At which strain along [110] under uniaxial stress does the volume per atom of Cu2HgGeS4 (I-42m) come to 20.47 Å³, within 0.01 Å³? Calculations with MACE-MPA-0 in MACE 0.3.16 answer this. Calculations can be run only at the following settings: -2.25, -1.5, -0.75 and 0 %.

At -1.5 %, the first calculation gives 20.43 Å³. The value so far is too low. Since stretching a crystal usually gives it more volume, the next run moves to -0.75 %, which gives 20.47 Å³. With this result inside the tolerance, the search for 20.47 Å³ is complete after two runs.